For YbMg2Sb2 (P-3m1), the biaxial strain in the (0001) plane giving an in-plane stress of 0.7 GPa within 0.2 GPa is searched for, using PBEsol as implemented in VASP 6.6.1. The settings considered here are restricted to -1.5, -0.75, +0.75 and +1.5 %.

At +1.5 %, a value of 1.4 GPa is obtained.

It is known that more stretching needs more tensile stress. With the current value too high, the calculation was therefore repeated at +0.75 %, which yielded 0.7 GPa. With this value, the target of 0.7 GPa is met within the tolerance, so the search was ended after two runs.